### Searching crystals of space group I4/mmm for a target minimum optical phonon frequency

One candidate at a time, PBE calculations in SIESTA 5.4.2 give the minimum optical phonon frequency of 12 crystals of space group I4/mmm, with the aim of reaching 86.83 cm⁻¹ within 5.00 cm⁻¹.

For each candidate, the volume per atom is already known from earlier calculations and is given below.

| candidate | volume per atom (Å³) |
|---|---|
| Hf2Au | 20.43 |
| Co2PtSi6 | 14.07 |
| Hf2Cd | 21.77 |
| Li3AuBr4 | 22.86 |
| SrP2 | 25.67 |
| TaAl3 | 15.99 |
| SrC2 | 19.50 |
| Zr2Cd | 22.24 |
| NbAl3 | 16.08 |
| VNi2 | 11.67 |
| Si2Bi2O | 31.19 |
| Ti2Cd | 18.31 |

Since earlier results for crystals of space group I4/mmm show that those with a larger volume per atom mostly have a lower minimum optical phonon frequency, the volume per atom of each candidate offered a guide to where its minimum optical phonon frequency would lie.

1. The search starts with NbAl3, which gives a minimum optical phonon frequency of 161.05 cm⁻¹.
2. The result is too high. Turning to a larger volume per atom, the next candidate is Li3AuBr4 (22.86 Å³), which gives 27.99 cm⁻¹.
3. The last two results, joined by a straight line, point to a volume per atom of about 19.86 Å³. Running SrC2 (19.50 Å³), the nearest remaining, gives 184.31 cm⁻¹.
4. According to a straight line through the last two results, a volume per atom of about 21.60 Å³ should meet the target. The closest of the remaining crystals is Hf2Cd, with 21.77 Å³, which gives 87.00 cm⁻¹.

With a value of 87.00 cm⁻¹, Hf2Cd meets the target of 86.83 cm⁻¹, after four runs in total.